**HfNiGe2 (Pmn2_1): uniaxial stress against strain along [001] under uniaxial stress**

The workflow varies the strain along [001] under uniaxial stress for HfNiGe2 (Pmn2_1). It stops when the calculated uniaxial stress is within 0.40 GPa of -5.00 GPa. All runs use PBEsol in Quantum ESPRESSO 7.5. Runs are possible only at the following settings: -2.4, -1.2, +1.2 and +2.4 %.

The starting setting is +1.2 %. The calculated value there is 2.07 GPa.

The value so far is too high. Since more stretching needs more tensile stress, the next setting is taken from the side this points to. That setting is -1.2 %. It gives -2.39 GPa.

The linear estimate through the two latest points is -2.6 %. Rounded to an available setting, this is -2.4 %. The calculation there gives -5.02 GPa.

The target of -5.00 GPa is reached within the tolerance. The search stops after three runs.

The runs described above are listed below in chronological order.

```
strain (%)	uniaxial stress (GPa)
1.2	2.07
-1.2	-2.39
-2.4	-5.02
```